**Looking for a target refractive index at 589 nm with excitons among crystals that contain oxygen**

The question here is which of 14 crystals that contain oxygen has a refractive index at 589 nm with excitons of 1.691, within 0.020. We calculate the refractive index at 589 nm with excitons for one candidate at a time with HSE06+BSE in VASP 6.6.1. Before these calculations, all structures were relaxed with r2SCAN.

The table below gives the mean atomic mass of each candidate, which is known beforehand.

\begin{tabular}{lr}
\hline
candidate & mean atomic mass (u) \\
\hline
Sr6ZrO8 (Fm-3m) & 49.66 \\
Sr3CaO4 (Pm-3m) & 45.87 \\
LuGaIn2O6 (P-6m2) & 57.03 \\
MgTi2PbO6 (Pmm2) & 42.32 \\
ScAlO3 (R-3c) & 23.99 \\
Li3SbO4 (P-43n) & 25.82 \\
TaAgO3 (cubic perovskite) & 67.36 \\
Ba2LaSbO6 (Fm-3m) & 63.13 \\
NaAlO2 (P4\_12\_12) & 20.49 \\
Mg2GaIn3O8 (R-3m) & 42.20 \\
Sr2NbAlO6 (Fm-3m) & 39.11 \\
Ba2TaFeO6 (Fm-3m) & 60.74 \\
ScBO3 (R-3c) & 20.75 \\
YAgO2 (P6\_3/mmc) & 57.19 \\
\hline
\end{tabular}

Earlier results for crystals that contain oxygen show that those with a higher mean atomic mass mostly have a higher refractive index at 589 nm with excitons. We use that to pick the next candidate.

1. The first candidate is ScAlO3, and its refractive index at 589 nm with excitons comes out as 2.161.
2. That is too high. The next candidate, NaAlO2, has a lower mean atomic mass (20.49 u) and gives 1.696.

This is close enough to the target of 1.691, so the search ends with this crystal after two runs.